For HfSi2GeO8 (Imm2), the biaxial strain in the (001) plane giving an effective hole mass of 1.67 mₑ, to within 0.01 mₑ, was sought through a series of calculations with AM05 in VASP. The crystal structures had been relaxed beforehand with PBEsol. Calculations could be carried out only at -2, -1, 0, +1 and +2 %.

A first calculation at 0 % yielded 1.57 mₑ. The result was too low, and by itself it could not show the direction to take. A run at +1 % followed and gave 1.62 mₑ. A linear estimate from the last two runs gave about +2.0 %, and the calculation was therefore made at +2 %, the nearest setting, yielding 1.67 mₑ. This met the tolerance, and the search stopped after three runs.